**Finding the pressure that gives NiCuRu (Imm2) a chosen change in volume per atom**

Which pressure gives NiCuRu (Imm2) a change in volume per atom of -1.941 %? The tolerance is 0.100 %. Runs with PBEsol in GPAW settle this. Runs are available only at the following settings: 2.5, 5, 7.5 and 10 GPa.

Starting at 7.5 GPa gives a value of -2.907 %.
This falls short of the target. A second setting is tried to see the trend. At 2.5 GPa the result is -1.029 %.
The last two runs define a straight line. It meets the target at about 4.9 GPa. At 5 GPa, the nearest setting, the value is -1.994 %.
This is close enough to the target. No further runs are needed.